**Finding the isotropic strain that gives ZnSiP2 (chalcopyrite) a chosen width of the top valence band**

At which isotropic strain does the width of the top valence band of ZnSiP2 (chalcopyrite) reach 1.40 eV, within 0.01 eV? We answer this with PBE calculations in the unnamed code. Our calculations admit no settings other than -3, -2.25, -1.5, -0.75 and 0 %.

The search opens with a run at 0 %. It yields 1.19 eV. An extreme setting starts the search, and its result falls short of the target. This leaves candidates on one side only. Among them, -1.5 % comes next and gives 1.29 eV.

The last two runs, joined by a straight line, point to roughly -3.15 %. We choose -3 %, the nearest available setting, and find 1.39 eV. With this value inside the tolerance, the search stops. It takes three runs in all.